The question was which of 8 crystals of space group P2 had a band gap of 2.896 eV, within 0.100 eV. We calculated the band gap one candidate at a time, with WC in GPAW. All the crystal structures had been relaxed beforehand with PBE, and those were the structures the calculations used. For every candidate the mean atomic mass was on hand from the start, listed in the table below.

| candidate | mean atomic mass (u) |
|---|---|
| Hf2TiGeO8 | 50.5 |
| HfSiGeS6 | 52.4 |
| HfTiSi2Ge2 | 71.3 |
| TaVMoSi6 | 55.2 |
| Y2TaNbO8 | 48.3 |
| Ti2TaSi4Ge2 | 59.4 |
| HfSiGeSe6 | 83.7 |
| HfSiGeO6 | 41.7 |

Among crystals of space group P2, earlier results showed a higher mean atomic mass mostly going with a smaller band gap, and that guided which candidate we picked. Our first calculation was for HfSiGeS6 and gave a band gap of 1.381 eV. The value was too low. Next came HfSiGeO6, a crystal with a lower mean atomic mass (41.7 u), and it gave 4.428 eV. A straight line through the last two results put the target at a mean atomic mass of about 47.1 u. Of the crystals left, Y2TaNbO8 came nearest, with 48.3 u, and it gave 3.522 eV. That was too high, so the next crystal had a higher mean atomic mass. It was Hf2TiGeO8, with 50.5 u, and it gave 2.876 eV. That matched 2.896 eV, which made this the crystal we had been after.